We determine at what biaxial strain in the (001) plane the density of SnO2 (P4_2/mnm) comes to 6.605 g/cm³ within a tolerance of 0.020 g/cm³. The calculations are carried out with PET-OMat-S+D3(BJ) in UPET. The setup permits computations at 0, +1.2, +2.4 and +3.6 %, and no further settings are included in the series.

We begin at 0 %, where the calculation yields 6.716 g/cm³. As the current result is too high and stretching a crystal usually lowers its density, the search continues on the side this indicates, with +2.4 %. That run gives 6.502 g/cm³.

Drawing a straight line through the two most recent results, we estimate that the target is reached near +1.2 %. We therefore run at +1.2 %, the closest available setting, and obtain 6.610 g/cm³. Since this falls inside the tolerance, the search ends, after three runs in total.